This entry identifies which of 15 crystals that contain germanium has a longitudinal speed of sound of 3.45 km/s, within 0.09 km/s. It calculates the longitudinal speed of sound for one candidate at a time with PET-OMat-S in UPET 0.3.1. Below, the table shows the mean atomic mass of each candidate, available beforehand.

```
candidate,mean atomic mass (u)
SiGe (P-6m2),50
Fe3GeN (Cmcm),51
MgGePb2N4 (Aem2),71
Si4Ge3C (P-43m),43
AlCo4Si3Ge4 (I-42m),53
HfNbGe2 (R-3m),104
Si5Ge6Pb (P3m1),65
Ge3Pb (P6_3mc),106
NiRuGe2 (P2_1/m),76
NiPdGe2 (Pmn2_1),78
Ni2Ru2SiGe (P3m1),70
Pd3PtSi2Ge2 (Cmc2_1),89
MoSiGe (I4mm),66
MnCrGeP (P3m1),53
NiRuGe2 (P4/mmm),76
```

In earlier results for crystals that contain germanium, the longitudinal speed of sound is mostly lower when the mean atomic mass is higher. The candidates are chosen with this in mind.

A calculation for MnCrGeP, the first candidate, gives a longitudinal speed of sound of 5.74 km/s.

Too high. A candidate with a higher mean atomic mass follows, namely HfNbGe2 at 104 u, and yields 4.50 km/s.

The value is too high, so Ge3Pb, with a higher mean atomic mass of 106 u, comes next and gives 3.50 km/s.

This crystal meets the target of 3.45 km/s, so no further candidate follows.